Of 8 crystals that contain platinum, we looked for one with a density of 14.25 g/cm³ to within 0.30 g/cm³, calculating the density with PBE+D4 in the unnamed plane-wave code for one candidate at a time.

The table gives the mean atomic mass of each candidate, known in advance.

| candidate | structure | mean atomic mass (u) |
|---|---|---|
| PtGe2 | Pnnm | 113 |
| PtSn2 | fluorite | 144 |
| TiPt3 | Cu3Au type | 158 |
| MnPt | P4/mmm | 125 |
| FePt | P4/mmm | 125 |
| PtS2 | CdI2 type | 86 |
| PtSe2 | CdI2 type | 118 |
| Al2Pt | antifluorite | 83 |

We relied on a trend seen earlier for crystals that contain platinum, where those with a higher mean atomic mass mostly also had a higher density. The search began with Al2Pt, at 8.10 g/cm³. The value fell short of the target, so we moved to a higher mean atomic mass and took MnPt (125 u), which gave 14.09 g/cm³. With this result the crystal was identified, and the search was complete.